Searching crystals that contain aluminium for a target shear modulus

Target: a shear modulus of 51 GPa, within 5 GPa, from a pool of 16 crystals that contain aluminium. Each run covers one candidate, using PET-OMAD-S in UPET 0.3.1. Below, each candidate is listed with its mean nearest-neighbour distance from earlier calculations.

| candidate | structure | mean nearest-neighbour distance (Å) |
|---|---|---|
| ZnAl4Pd | I422 | 2.60 |
| ZrAlWC | P-6m2 | 2.35 |
| NbAlIr2 | P4/mmm | 2.63 |
| Ta2AlCu | Pmmm | 2.72 |
| Al3Sb2P | I-4m2 | 2.53 |
| Sc7AlN8 | Cmmm | 2.18 |
| Sc4AlGa3N8 | Pm | 1.97 |
| Al2InNi3 | P-3m1 | 2.46 |
| ScAl2B5As8 | Cm | 2.17 |
| Y6ScAlN8 | P2/m | 2.34 |
| Sc4Al3N7 | C2/m | 2.10 |
| TiAlAgIr | F-43m | 2.69 |
| Zr3Hf3Al6C10 | P-3m1 | 2.13 |
| GaAlSb2 | Pmc2_1 | 2.65 |
| Al3PN2 | I-4m2 | 2.00 |
| Sr2AlCdHg4 | R-3m | 3.13 |

Earlier results for crystals that contain aluminium show that those with a larger mean nearest-neighbour distance mostly have a lower shear modulus. This guides the choice of candidates.

First up is ZrAlWC: 100 GPa.

Too high. Moving to a larger mean nearest-neighbour distance, we try GaAlSb2 (2.65 Å) and get 27 GPa.

A straight line through the last two results puts the target at a mean nearest-neighbour distance of about 2.55 Å. Of the candidates left, Al3Sb2P comes nearest with 2.53 Å, and it gives 31 GPa.

Below target, so we choose a smaller mean nearest-neighbour distance. Al2InNi3 (2.46 Å) gives 53 GPa.

That matches the target of 51 GPa, and the search among crystals stops here.